For Ti2MoN3 (Immm), we seek the pressure at which the mean nearest-neighbour distance comes to 2.092 Å within 0.001 Å, using PBE calculations in VASP. Calculations are available only at 0, 4, 8 and 12 GPa, so the answer must be chosen from these settings.

The first run, at 12 GPa, gives 2.084 Å.

Because pressure usually brings the atoms closer together, a value that is too low calls for a move to 8 GPa. That setting gives 2.092 Å. The target of 2.092 Å is thereby reached within the tolerance, after two runs in total.